Which biaxial strain in the plane normal to [001] gives Ga2O3 (corundum) a shortest interatomic distance of 1.900 Å, to a tolerance of 0.003 Å? Runs with r2SCAN in the unnamed code settle the question. Calculations are available at the following settings only: -4.63, -2.75, 0 and +1.05 %.

At 0 %, the starting point, the result is 1.925 Å. It is known that stretching a crystal usually moves its atoms apart. With the current value too high, the appropriate next setting is therefore −4.63 %, giving 1.884 Å. Linear estimation from the last two runs suggests −2.8 %. Taking the nearest available setting, −2.75 %, one obtains 1.899 Å. That result lies within the tolerance, and the search is complete.

All runs are summarised in the table below, in chronological order.

\begin{tabular}{lr}
\hline
strain (\%) & shortest distance (Å) \\
\hline
0 & 1.925 \\
-4.63 & 1.884 \\
-2.75 & 1.899 \\
\hline
\end{tabular}